Tuning the mean nearest-neighbour distance of ReMo3S8 (P-6m2) by biaxial strain in the (0001) plane

For ReMo3S8 (P-6m2), we seek the biaxial strain in the (0001) plane at which the mean nearest-neighbour distance equals 2.3935 Å within 0.0007 Å, using PBE+D3(BJ) calculations in GPAW 26.7.0. For reference, the available settings are -3.6, -2.4, -1.2 and 0 %, and no others.

Starting at 0 %, the calculation gives 2.3984 Å. It is known that stretching a crystal usually moves its atoms apart. With the current value too high, the next setting to try is −2.4 %, which yields 2.3888 Å. A straight line through the last two runs reaches the target at about −1.2 %. The nearest available setting is −1.2 %, which gives 2.3939 Å. With this, the target of 2.3935 Å is reached within the tolerance, and no further runs are needed.